Strain along [11-20] under uniaxial stress as a control on the density of MoSeS (P-6m2)

This search looks for the strain along [11-20] under uniaxial stress that brings the density of MoSeS (P-6m2) to 5.893 g/cm³ within 0.005 g/cm³. All runs use rev-vdW-DF2 in VASP. The available settings were limited to 0, +1, +2 and +3 %.

The first run, at +1 %, gives 5.959 g/cm³. So far the result is too high, and because stretching a crystal usually lowers its density, the search moves to +2 %. There the calculation gives 5.925 g/cm³. A straight line through the last two runs reaches the target at about +2.9 %. The nearest available setting is +3 %, which gives 5.893 g/cm³. Here the target of 5.893 g/cm³ is met within the tolerance, after three runs in total.